### Target uniaxial stress of CoWP (Pnma): scan in strain along [010] under uniaxial stress

At which strain along [010] under uniaxial stress does CoWP (Pnma) reach a uniaxial stress of -1.84 GPa, within 0.20 GPa? This is determined by calculations with PBEsol in VASP. The permitted settings are -1, -0.5, +0.5 and +1 %. No other values can be requested.

The search starts at +0.5 %, which gives 1.28 GPa.

Value so far: too high. Physically, more stretching needs more tensile stress. The search therefore moves to -0.5 %, with the result -1.30 GPa.

The last step moved in the right direction but not far enough. The next run, at -1 %, gives -2.55 GPa.

Between -1 % and -0.5 %, which are neighbours in the set of settings, the result crosses -1.84 GPa without coming within the tolerance. Closest: -0.5 %, -1.30 GPa. Estimated position of -1.84 GPa by linear interpolation: about -0.72 %.